### Screening crystals of space group Cm for a given band gap

We search 15 crystals of space group Cm for a band gap of 1.65 eV, allowing 0.07 eV. The band gap of each candidate is computed separately with WC in FLEUR MaX-R8.1. Before these calculations, all structures were relaxed with a different method, PBE. The table below lists the mean atomic mass of each candidate, which is already known:

```
candidate	mean atomic mass (u)
Si7GeSn2	50.7
VW2Si5Ge	70.2
ZrNb2WN4	64.6
SiGe	50.4
ScAlInN3	38.1
Ga3InO6	42.0
Al2CuAg	56.3
YGa4InN6	47.2
AlGa3P4	45.0
MgZn2Cd3O6	49.0
Al2CuPt	78.1
LuGa3O6	48.0
Ga4AsP3	55.8
Sc2AlGaIn2N6	41.7
TaW2Si5Ge	84.6
```

Candidates are chosen using a trend seen in earlier results for crystals of space group Cm. Those with a higher mean atomic mass mostly show a smaller band gap. We begin with MgZn2Cd3O6, which gives 0.27 eV. Too low. The next choice is Sc2AlGaIn2N6, whose mean atomic mass of 41.7 u is lower, and its result is 1.64 eV. This crystal falls within the tolerance and is therefore the match. The search took two runs.